Search over thickness of a film with (11-20) faces for GaAlP2 (P3m1), target ionisation energy 5.899 eV within 0.007 eV, using SCAN in GPAW. The input structures are LDA relaxed structures. Only 5.7, 7.6, 9.6 and 11.5 Å are available as settings.

At 7.6 Å the result is 5.975 eV.

The result is too high. To find the direction, a run at 5.7 Å follows: 5.977 eV.

Wrong direction. Next 9.6 Å, on the other side: 5.899 eV.

This is within tolerance, and the search ends after three runs.